The question was which of 14 crystals that contain barium had a longitudinal speed of sound of 7.22 km/s, within 0.20 km/s. The longitudinal speed of sound was calculated for one candidate at a time with PBEsol in the unnamed code. Earlier calculations had given the volume per atom for each candidate, listed in the table below.

| candidate | structure | volume per atom (Å³) |
|---|---|---|
| BaSrMn2O6 | Fm-3m | 11.28 |
| BaSrMg4Sb4 | P2/m | 30.61 |
| Ba2TiNbO6 | P4/mmm | 13.04 |
| BaSrCa2Sb2O | Imm2 | 28.86 |
| Ba2CuAgO3 | Cm | 21.27 |
| BaZrS3 | Pnma | 23.53 |
| Ba2LiRuO6 | Fm-3m | 12.71 |
| Ba4Zr3SnO12 | P4/mmm | 14.46 |
| Ba2ZrPbO6 | Fm-3m | 15.06 |
| Ba2SrCaAg4Bi4 | C2/m | 29.44 |
| Ba2GaOsO6 | Fm-3m | 12.61 |
| Ba3Bi2O6 | I4/mmm | 18.95 |
| BaNbSb2 | I4/mmm | 28.91 |
| BaInIO2 | Cmcm | 25.17 |

For crystals that contain barium, earlier results indicated that the longitudinal speed of sound was mostly lower where the volume per atom was larger. This rule guided the search.

The search began with Ba2SrCaAg4Bi4, which gave 3.07 km/s.

Too low. The search moved to a smaller volume per atom and chose BaSrMn2O6, at 11.28 Å³, which gave 7.27 km/s.

As this crystal met the target of 7.22 km/s, it was taken as the result of the search.